This memo reports a search for the biaxial strain in the (0001) plane at which KAs4IO6 (P6/mmm) has a volume per atom of 20.204 Å³, to within 0.020 Å³. All runs use PBE in VASP. Only the following settings can be checked: 0, +0.5, +1 and +1.5 %.

A first calculation at +0.5 % returns 20.079 Å³. The value so far is too low. Since stretching a crystal usually gives it more volume, the next run moves to +1.5 %, which gives 20.357 Å³. The next setting comes from a straight line through the last two runs, which hits the target at roughly +0.95 %. Nearest available is +1 %, with 20.217 Å³. The result meets the target (20.204 Å³) within tolerance. Search complete.